Which of 9 films that contain titanium has a density of states near the Fermi level of 1.05 states/eV per atom, within 0.02 states/eV per atom? The density of states near the Fermi level is calculated with r2SCAN in GPAW 26.7.0, one candidate at a time. The following values of mean nearest-neighbour distance for the candidates come from earlier calculations.

```
candidate        crystal structure                     film  mean nearest-neighbour distance (Å)
ZrTiSi2Ge2(100)                 C2                    6.6 Å                                2.596
TiCu2(001)                    Cmcm                    6.5 Å                                2.560
Ti2AlCu(110)                  Pmmm                    6.9 Å                                2.660
Ti3Al2(0001)                     –  12 Å, Al at the surface                                2.851
Ti2SiGe(100)                Pmn2_1                    9.2 Å                                2.498
TiC(001)                 rock salt                   10.7 Å                                2.128
TiAl(101)                   P4/mmm                   11.5 Å                                2.780
ScTi2(111)                       –   8 Å, Ti at the surface                                3.113
TiSi(010)                     Cmmm                   12.3 Å                                2.641
```

For films that contain titanium, earlier results show that the density of states near the Fermi level is mostly higher when the mean nearest-neighbour distance is larger, so the next candidate is chosen with that in mind. Calculated first, ZrTiSi2Ge2(100) gives a density of states near the Fermi level of 0.54 states/eV per atom. The result is too low. Next is ScTi2(111), whose mean nearest-neighbour distance is larger at 3.113 Å, and it gives 1.15 states/eV per atom. That lies above the target. Choosing a smaller mean nearest-neighbour distance leads to TiAl(101), at 2.780 Å, which gives 1.06 states/eV per atom. This crystal meets the target within the tolerance, which ends the search.